We ask at which strain along [010] under uniaxial stress the band gap of BiSCl (Pnma) reaches 1.853 eV, within 0.009 eV, and answer with PBE+D3(BJ) calculations in VASP 6.6.1. Runs are available at -4.5, -3, -1.5 and 0 % and at no other setting.

The search begins at 0 %, which gives 1.802 eV.

Because the first run sits at an extreme setting and falls short of the target, every remaining candidate lies on one side of it. The next run uses -1.5 % and yields 1.858 eV.

The result lies within the tolerance, which ends the search after two runs.